Using optB88-vdW in CP2K, we look for the biaxial strain in its plane that brings the electron affinity of Sb2S3 (single layer) to 4.51 eV, with a tolerance of 0.01 eV. For the geometry, we relied on structures that had already been relaxed with PBEsol. The available settings are limited to -1.5, -0.75, 0, +0.75 and +1.5 %.

Starting at +0.75 %, the result is 4.49 eV. That is too low, and a single run doesn't tell us which way to go, so a second run is made at +1.5 %. It gives 4.54 eV. The target of 4.51 eV sits between the results for +0.75 % and +1.5 %, two neighbouring settings, but neither comes within the tolerance. The search therefore ends with no setting found. The closer result belongs to +0.75 % at 4.49 eV, and a straight line between the two gives about +1.05 % as the point where the target would be met.